The question was what biaxial strain in the (100) plane brings the volume per atom of TiVO4 (Cmmm) to 9.89 Å³, give or take 0.02 Å³. I searched for the answer with PBEsol in Quantum ESPRESSO 7.5. The settings available to me are -0.8, 0, +0.8 and +1.6 %, and nothing in between.

Starting at +1.6 %, I got a value of 10.29 Å³. The value so far was too high. Since stretching a crystal usually gives it more volume, I knew which side to go to, and the next run at 0 % gave 10.03 Å³. A straight line through the last two runs reaches the target at about -0.86 %. The nearest setting I could use was -0.8 %, and it gave 9.90 Å³. That falls within the tolerance, so I did not need further runs. It took three runs in all.